### Setting the volume per atom of MgZnO2 (P3m1) by variation of strain along [0001] under uniaxial stress

For MgZnO2 (P3m1), the strain along [0001] under uniaxial stress was sought at which the volume per atom equalled 12.01 Å³ to within 0.01 Å³. The volume per atom was calculated with rigid-ion Morse using LAMMPS 22 Jul 2025. Only the settings 0, +1.5, +3 and +4.5 % were accessible to the calculations.

At 0 %, the initial calculation yielded 11.84 Å³.

The current value was too low, and because stretching a crystal usually gives it more volume, the search turned to the side this implied. At +3 % the result was 11.95 Å³.

Drawing a straight line through the two most recent results gave an estimate of about +4.6 %. At +4.5 %, the nearest setting available, the value was 12.01 Å³.

As this was within the tolerance, the search stopped at that point.